# Setting the density of YNbZnPt (Pm) by means of the biaxial strain in the (001) plane

To find the biaxial strain in the (001) plane that gives YNbZnPt (Pm) a density of 9.419 g/cm³ within 0.009 g/cm³, I ran a series of PBE calculations with VASP 6.6.1. Only a fixed set of settings could be run, namely -1, -0.5, 0, +0.5 and +1 %.

The first run, at 0 %, gave 9.394 g/cm³.

The last result was too low, and because stretching a crystal usually lowers its density, the following run used -0.5 %. It returned 9.438 g/cm³. The search ended without a match. The target of 9.419 g/cm³ falls between the results for the neighbouring settings -0.5 % and 0 %, but both lie outside the tolerance. I report -0.5 % as the closest, at 9.438 g/cm³, and linear interpolation places the target near -0.28 %.